Goal: find the thickness of a film with (110) faces that gives GaP (zinc blende) a minimum direct gap of 1.748 eV, to within 0.009 eV. Each run is a PBE calculation in Quantum ESPRESSO 7.5. The relaxed structures come from PBEsol. The search is limited to 3.9, 7.7, 11.6 and 15.4 Å. Runs at other settings are not possible.

Starting at 3.9 Å yields 2.058 eV.

After a first run at the end of the range that came out too high, only one direction is left. 11.6 Å gives 1.749 eV.

This is within the tolerance, so the search ends.